The question is at which biaxial strain in the (0001) plane the effective hole mass of W2TeSe3 (P3m1) reaches 0.95 mₑ, within 0.01 mₑ. Calculations with rev-vdW-DF2 in VASP provide the answer. Calculations are available only at -0.5, 0, +0.5 and +1 %, so the search is confined to these settings.

A first run at 0 % produces 1.05 mₑ. Since the value exceeds the target and one run gives no indication of direction, the next calculation is placed at +0.5 %, yielding 0.99 mₑ. The straight line connecting the two latest results crosses the target at about +0.83 %, and the nearest available choice, +1 %, gives 0.95 mₑ. That result falls within the tolerance, which brought the search to an end.